# Finding the right share of Y replaced by Pb for a chosen mean nearest-neighbour distance in YS (rock salt)

The goal is a mean nearest-neighbour distance of 2.7626 Å for YS (rock salt), give or take 0.0100 Å. The question is what share of Y replaced by Pb gets there. We use LDA calculations in Quantum ESPRESSO 7.5 to find out. Runs were possible at a fixed set of settings only. These were 0, 25, 50, 75 and 100 %.

A first calculation at 75 % gives 2.8790 Å. That is too high. One run does not show which way to go, so we try 50 %. It gives 2.8181 Å. Fitting a straight line to the last two runs gives about 27 %. So the next run is at 25 %. It gives 2.7634 Å. That meets the target of 2.7626 Å, so the search is over.